The question for this entry: at which volume per atom does the band gap of CdF2 (fluorite) reach 2.93 eV, within 0.01 eV? We answer it with PBEsol+D3(BJ) calculations in the unnamed code. Runs are possible only at 12.289, 12.545, 13.057 and 13.312 Å³.

Starting point: 13.312 Å³, which gives 2.86 eV. Because the first run already used an extreme setting and its value was too low, the search can only move in one direction. We tried 12.545 Å³ next, which gives 3.07 eV. From the last two runs, a straight line predicts the target at roughly 13.06 Å³. The nearest setting on offer is 13.057 Å³. It yields 2.93 eV. This is close enough to the target of 2.93 eV, and the search stops after three runs.

Below is the full list of runs, in the same order as they were made.

```
volume per atom (Å³)  band gap (eV)
13.312                         2.86
12.545                         3.07
13.057                         2.93
```